The search covered 13 crystals that contain zirconium, and the aim was an effective electron mass of 0.589 mₑ, within 0.020 mₑ. The effective electron mass was obtained for each candidate in turn with rev-vdW-DF2 in VASP. Earlier calculations had already given the band gap for every candidate. These values are collected below.

```
candidate   structure  band gap (eV)
Zr2Sn2Se7S       P3m1          0.320
ZrSn2SeS5        P3m1          0.552
ZrSn4Se2S8       P3m1          0.523
ZrGeCl6         P-31m          2.428
ZrMo2O8          C2/m          2.918
ZrS2        CdI2 type          0.740
Zr4HfPtS12       C2/m          0.844
MgZrO3           P4mm          2.236
ZrHfS4           P3m1          0.875
ZrGeO3           I4/m          1.955
ZrPtS4          P-3m1          0.361
ZrHfSn2S8          Pm          0.844
ZrHfMo4O16       C2/m          2.977
```

Previous results had indicated that, among crystals that contain zirconium, a larger band gap usually meant a larger effective electron mass, and candidates were chosen with this in view.

The first candidate was ZrGeCl6, whose effective electron mass came out at 2.365 mₑ. The result exceeded the target, and a candidate with a smaller band gap was chosen, Zr2Sn2Se7S at 0.320 eV. This gave 0.424 mₑ. A linear estimate from the last two results placed the target near a band gap of 0.499 eV. The closest remaining candidate was ZrSn4Se2S8, with 0.523 eV, which gave 0.548 mₑ. A straight line through the two most recent results met the target at a band gap of about 0.590 eV. Since ZrSn2SeS5 came nearest with 0.552 eV, it was taken next and gave 0.574 mₑ. It was thus the crystal that had been looked for, with a result matching the target of 0.589 mₑ.